The aim is to find the number of layers at which WS2 (P6_3/mmc) has an ionisation energy of 6.0 eV, to within 0.1 eV. The runs use PBE0@PBE in GPAW. The crystal structures were relaxed beforehand with rev-vdW-DF2. Calculations can be done at 1, 2, 3 and 5 layers and at no other setting.

We start at 5 layers and get 5.7 eV. Too low on the first run, at the edge of the range. Only one direction is left to search. With 2 layers, the result is 6.0 eV. Good enough. The search is finished.